The density of LiInTeSe (I2_12_12_1) as a function of biaxial strain in the (001) plane: work so far

For LiInTeSe (I2_12_12_1), the task is to tune the biaxial strain in the (001) plane until the density is 4.554 g/cm³, within 0.004 g/cm³. Each setting is calculated with MACE-MPA-0 in MACE 0.3.16. The setup allows runs at -0.75, 0, +0.75 and +1.5 % only, and nothing in between.

At +1.5 %, the starting point, the result is 4.474 g/cm³. Our current value was too low. Physics helps here: stretching a crystal usually lowers its density. That fixes the side of the next setting, 0 %, and the run there gave 4.526 g/cm³. Taking a straight line through the last two runs, we expect the target near −0.81 %. The run at −0.75 %, the nearest setting available, gives 4.556 g/cm³. That meets the target of 4.554 g/cm³ within the tolerance, which ends the search after three runs.